Selecting a crystal by electron affinity from a set of films with (010) faces

The task is to pick from 12 films with (010) faces the one whose electron affinity comes within 0.1 eV of 4.0 eV. Calculations with PBE in GPAW are run for one candidate at a time. Earlier calculations give the band gap of each candidate, as listed in the table below.

| candidate | crystal structure | film | band gap (eV) |
|---|---|---|---|
| Ti2N2O(010) | Cmc2_1 | 12.1 Å | 1.9 |
| Zn4SeS3(010) | Cm | 5.9 Å | 2.3 |
| Ge2SiN4(010) | P2_1/m | 6.1 Å | 1.2 |
| SnO2(010) | Pbcn | 11.7 Å | 1.0 |
| Si2GeC(010) | Cm | 3.4 Å | 0.8 |
| LiAg3Br4(010) | C2/m | 10.2 Å | 1.3 |
| Sc3InN4(010) | C2/m | 6.5 Å | 1.0 |
| HfTiS4(010) | Pc | 17.9 Å | 0.5 |
| BiSI(010) | Pnma | 6.2 Å | 1.6 |
| Na2S(010) | Pnma | 8.6 Å | 1.9 |
| YAl3N4(010) | Cm | 4.9 Å | 1.5 |
| SiGe5(010) | Imm2 | 6.0 Å, H-capped | 1.2 |

Earlier results for films with (010) faces show that band gap and electron affinity mostly move in opposite directions, so that a larger band gap tends to go with a smaller value of electron affinity. We use this to guide the choice among the candidates.

The first candidate is Ge2SiN4(010), and its electron affinity comes out as 4.9 eV. The value lies above the target, so the next candidate should have a larger band gap. We take BiSI(010), with 1.6 eV, and obtain 4.0 eV. This is the crystal we were looking for, and it took two runs to find it.